Search over shear strain between [0001] and [11-20] for Al4AsP3 (R3m). Target band gap: 1.850 eV within 0.008 eV. Each run is an HSEsol calculation in VASP. The input structures had been relaxed with PBE first. The choice is limited to 0, +1.5, +3 and +4.5 %. Runs at other settings are not possible.

The first run is at 0 %. It gives 1.949 eV. Run one was at an extreme setting. The value was above the target. Only one direction is left to search. +3 % was tried next. Result: 1.855 eV. This is within the tolerance. The search ends here.